### Adjusting biaxial strain in the (0001) plane to reach a given minimum direct gap in ZrSiC2 (P3m1)

At which biaxial strain in the (0001) plane does ZrSiC2 (P3m1) have a minimum direct gap of 0.47 eV, within 0.01 eV? This is determined with PBEsol calculations in GPAW 26.7.0. Permitted settings for the runs are -1, 0, +1 and +2 %. Intermediate values are not available.

Starting at +2 % gives 0.58 eV. The first run already used a setting at the end of the range, and its value came out too high. That leaves only the settings on one side of it, so the next run uses 0 %. It gives 0.37 eV. A straight-line estimate gives about +1.0 %. The nearest setting, +1 %, yields 0.47 eV. This is close enough to 0.47 eV. The search is complete.

Below, the runs appear in the order in which they were made, with their results.

```
strain (%),minimum direct gap (eV)
2,0.58
0,0.37
1,0.47
```